Using LDA in CP2K, we search for the biaxial strain in the (0001) plane at which the volume per atom of Cs2ZrZn3F12 (R-3m) equals 16.8 Å³, give or take 0.1 Å³. Calculations are available only at 0, +1.2, +2.4 and +3.6 %, so the answer has to be one of these settings.

The search opens with a run at 0 %, which gives 16.0 Å³.

At present the result is too low. We know that stretching a crystal usually gives it more volume, and this points towards +2.4 %. That setting gives 16.5 Å³.

Drawing a straight line through the last two results, we expect the target near +3.8 %. We therefore run at +3.6 %, the closest available setting, and obtain 16.8 Å³.

With 16.8 Å³ at +3.6 %, the target of 16.8 Å³ is met, after three runs.